Matching a desired effective hole mass across crystals that contain indium

To find which of 9 crystals that contain indium reaches an effective hole mass of 1.752 mₑ within 0.080 mₑ, the candidates are calculated one after another with VASP at the PBE+D3(BJ) level. The geometries entering these calculations stem from an earlier relaxation with PBE. The band gap of each candidate is known from earlier calculations and is listed in the following table.

| candidate | structure | band gap (eV) |
|---|---|---|
| Al3InB2As4P2 | C2 | 0.737 |
| Al3InO6 | R3 | 3.510 |
| AlInO3 | R-3c | 2.027 |
| Al2Ga2InAs5 | Cm | 0.482 |
| InCu7O4 | C2/m | 0.511 |
| Al3In2As5 | C2 | 0.811 |
| In2Ag3BiO6 | C2/m | 1.782 |
| In4Si3GeO14 | R-3m | 1.590 |
| Al2InP3 | P3m1 | 1.347 |

For crystals that contain indium, earlier results show that the band gap and the effective hole mass mostly rise together, with a larger band gap usually coinciding with a larger effective hole mass, and the search made use of this. The search starts with Al3InB2As4P2, for which the calculation gives 0.264 mₑ. As the result falls short of the target, the search turns to a crystal with a larger band gap, namely AlInO3 (2.027 eV), and obtains 1.760 mₑ. This crystal is therefore the one that was sought, and the search ended there.